Among 11 crystals that contain manganese, one with a shear modulus of 29.33 GPa is sought, within 3.00 GPa. The candidates are calculated one by one with MACE-MPA-0 in MACE. The table below lists the mean nearest-neighbour distance of each candidate. These values come from earlier calculations.

```
candidate    structure  mean nearest-neighbour distance (Å)
BaMnBiP         I4/mmm                                 2.87
Mn2TeSe          P-6m2                                 2.76
MnCo2B            Pnma                                 2.08
MnFe2Pt          P-6m2                                 2.53
Mn2Ni6Pd3Pt       Pmm2                                 2.58
NaMnP           P4/nmm                                 2.50
MnMoAsP           P3m1                                 2.37
BaSrTiMnO6        Pmmm                                 2.13
CaMn2Se4        spinel                                 2.64
MgMnSeS            R3m                                 2.66
ZrMn4Al8        I4/mmm                                 2.58
```

Candidates are chosen with one trend in mind. In earlier results for crystals that contain manganese, those with a larger mean nearest-neighbour distance mostly show a lower shear modulus. For CaMn2Se4, the first candidate, the shear modulus is 6.21 GPa. This lies below the target. Next is NaMnP, whose mean nearest-neighbour distance is smaller, at 2.50 Å. Its result is 29.29 GPa. The search is complete after two runs. This crystal meets the target.